Aim: find the biaxial strain in its plane at which AlGa2In3Se6 (single layer) has a minimum direct gap of 1.65 eV, within 0.02 eV. Calculations with PBEsol in VASP. Runs can be set up at 0, +1.2, +2.4 and +4.8 %. Intermediate settings are not possible.

The first calculation, at 0 %, yields 1.69 eV. The starting setting was the end of the available range, and its value was too high. The search can move in one direction only. Next: +2.4 %, giving 1.44 eV.

Bracket 0 % to +2.4 %. Intermediate run at +1.2 %: 1.64 eV. That meets the target 1.65 eV within tolerance. Search stopped after three runs. Interpolation between runs puts exactly 1.65 eV at about +0.96 %.